**Finding the biaxial strain in the (0001) plane at which BN (P6_3/mmc) reaches a chosen in-plane stress**

We want to know the biaxial strain in the (0001) plane for which the in-plane stress of BN (P6_3/mmc) comes to −35.20 GPa within 3.00 GPa. Calculations with rev-vdW-DF2, carried out in CP2K, will tell us. Keep in mind that runs are available only at -3, -1.5, +1.5 and +3 %, so the answer has to be one of these values.

We begin with a run at −1.5 %, which gives −17.18 GPa. Since the value is too high and more stretching needs more tensile stress, there is no need to test settings on the other side. The next run, at −3 %, produces −37.09 GPa. That is close enough to the target of −35.20 GPa, and the search stops after two runs. For an exact value of −35.20 GPa, interpolation between the runs gives a setting of about −2.86 %.